## Search among crystals of space group C2/m for a crystal with a given effective hole mass

I want to find, among 13 crystals of space group C2/m, one with an effective hole mass of 1.52 mₑ, within 0.06 mₑ. I compute the candidates one after another with PBEsol in VASP.

From earlier calculations I already have the minimum direct gap for every candidate:

| candidate | minimum direct gap (eV) |
|---|---|
| BaYbMg4Bi4 | 0.34 |
| SrYbMg4Bi4 | 0.44 |
| CaYbMg4Bi4 | 0.49 |
| YSc2InN4 | 1.24 |
| YSc6InN8 | 0.31 |
| SiSn3O8 | 1.27 |
| ScAl5N6 | 3.14 |
| Y3ScGa2N6 | 1.21 |
| Li2ScBiS4 | 1.76 |
| HfGe3O8 | 1.97 |
| InAg7S4 | 0.98 |
| HfTi3O8 | 1.94 |
| Sc3AlGa2N6 | 1.19 |

For crystals of space group C2/m, earlier results show the minimum direct gap and the effective hole mass mostly rising together: a larger minimum direct gap, a larger effective hole mass. I choose the candidates with this in mind.

The first candidate is SrYbMg4Bi4, which gives 0.08 mₑ.

Since the result falls short of the target, I choose HfGe3O8, with a larger minimum direct gap of 1.97 eV. It yields 1.49 mₑ.

With this crystal the target is met, and I end the search after two runs.